There are 14 crystals that contain aluminium to choose from. The aim is a shear modulus of 97.93 GPa, within 3.00 GPa. Candidates are calculated one after the other with PBEsol in the unnamed code. We already have the formation energy of each candidate from earlier calculations. The values are as follows.

| candidate | formation energy (eV/atom) |
|---|---|
| Ti3Al2RuN2 (P3m1) | −0.9269 |
| Al5Cu (I4/mcm) | −0.0334 |
| Y3AlN4 (R-3m) | −1.5691 |
| ScAl2In3N6 (Cm) | −0.6938 |
| Y3Sc4AlN8 (Pmmm) | −1.7636 |
| AlAg (R-3m) | −0.0751 |
| AlGaInN3 (P6_3mc) | −0.5945 |
| AlGa3In2N6 (P31m) | −0.5016 |
| Al2Ga4SbN5 (Pm) | −0.3646 |
| Al2Ag2SeS3 (C2) | −0.7162 |
| Al6GaBAs8 (P3m1) | −0.2701 |
| Al3AsP2 (P3m1) | −0.5247 |
| ThAl4Co (Cmcm) | −0.4979 |
| AlInBP3 (Cm) | −0.2257 |

Earlier results for crystals that contain aluminium help here. In them, formation energy and shear modulus mostly move in opposite directions. The choice of candidate follows from this.

1. The first candidate is ScAl2In3N6. Its shear modulus comes out at 62.88 GPa.
2. Since the result is too low, the next candidate has a lower formation energy. It is Ti3Al2RuN2, whose formation energy is −0.9269 eV/atom. The calculation gives 98.17 GPa.

This value is close enough to 97.93 GPa. The search is complete after two runs.